**Tuning the film height of TaWTe4 (single layer) by biaxial strain in its plane**

Search for the biaxial strain in its plane that brings the film height of TaWTe4 (single layer) to 3.89 Å, within 0.01 Å. The values are calculated with PBEsol in CP2K. The calculations can be done at -1.5, 0, +1.5 and +3 % and at no other setting.

The first run is at 0 %. It gives 3.83 Å.
This is too low. One run does not show the direction. A second run at +3 % gives 3.70 Å.
By a linear estimate the target lies near -1.4 %. The nearest setting available is -1.5 %. Result: 3.89 Å.
This lies within the tolerance. The search ends.